A search over crystals of space group R-3m for a given volume per atom

Among 11 crystals of space group R-3m, one is sought with a volume per atom of 13.89 Å³, within 0.40 Å³. Since each volume per atom must be calculated with SevenNet-l3i5 in SevenNet 0.13.0, the candidates are taken one by one.

The mean atomic mass is already known for each candidate and is listed below.

```
candidate  mean atomic mass (u)
Cd2SeO                     79.9
ScAuO2                     68.5
FeMo                       75.9
HfGeO4                     52.5
Sc2CO                      29.5
RuMo                       98.5
Li2HCl                     12.6
AgBiS2                     95.2
NiCu                       61.1
AgAsSe2                    85.2
NaLaO2                     48.5
```

For crystals of space group R-3m, earlier results indicate that a higher mean atomic mass mostly goes with a larger volume per atom, and the choice of candidates is guided by this. The first candidate is Cd2SeO, and its volume per atom comes out as 18.34 Å³. Since the value lies above the target, HfGeO4 follows, with its lower mean atomic mass of 52.5 u. It yields 10.20 Å³. A linear estimate from the last two results suggests a mean atomic mass of about 64.9 u. The closest remaining candidate is ScAuO2, at 68.5 u, which yields 14.27 Å³. This agrees with the target of 13.89 Å³ within the tolerance, which identifies the crystal sought after three runs.